## Determination of the biaxial strain in the (001) plane at which W2MoSe3S3 (Cm) attains a target volume per atom

The aim was to find the biaxial strain in the (001) plane for which the volume per atom of W2MoSe3S3 (Cm) equals 18.5 Å³ to within 0.1 Å³. To this end, GFN1-xTB calculations were run with tblite. Runs are available at -1.6, -0.8, 0, +0.8 and +1.6 % only.

The starting point was -1.6 %, for which 17.5 Å³ was found. A value that is too low has been obtained up to this point. Since stretching a crystal usually gives it more volume, the setting 0 % is selected next, and the result is 18.0 Å³. Drawing a straight line through the last two points yields about +1.60 % for the target. The next run was therefore performed at +1.6 %, giving 18.5 Å³. This lies within the tolerance, and the search is ended.